**A crystal with a chosen longitudinal speed of sound among crystals of space group I4/mmm**

I looked for a crystal with a longitudinal speed of sound of 4.9 km/s, within 0.1 km/s, among 13 crystals of space group I4/mmm, working through them one at a time with SevenNet-0 in SevenNet. The table below lists the volume per atom of each candidate, taken from earlier calculations.

```
candidate      volume per atom (Å³)
Sr4P2O                         26.8
Sr4Sb2O                        30.9
Hf2Nb3N5                       11.4
Co2NiPt                        12.2
Ba4Zr2Hf2S11O                  25.0
Sr4Bi2O                        32.2
Ba3Zr2O7                       16.7
AlIn4N5                        12.3
La2CuS4                        21.9
Sr4As2O                        28.0
Ba2CaNb4PbO12                  13.9
SrCaBi                         37.1
WGe2                           15.5
```

Among crystals of space group I4/mmm, a larger volume per atom has mostly gone with a lower longitudinal speed of sound in earlier results, which helped decide which candidate to try.

To begin with I took Ba3Zr2O7, which gave 5.8 km/s. Being too high, the result pointed to a crystal with a larger volume per atom. That was La2CuS4, at 21.9 Å³, with a result of 4.9 km/s. That makes this crystal the one being looked for, and the search stops here.